At which biaxial strain in the (10-10) plane does the band gap of AlCuO2 (P6_3/mmc) come to 3.506 eV within 0.010 eV? This was determined from a series of HSEsol calculations performed with the unnamed code. Runs are available at -0.8, 0, +0.8 and +1.6 % and at no other settings.

The first run, at 0 %, gives 3.605 eV.

Since the first value is above the target and its dependence on the setting is not yet known, a second run at +0.8 % was made. The result is 3.502 eV. As this falls within the tolerance, the search stops, having taken two runs in total.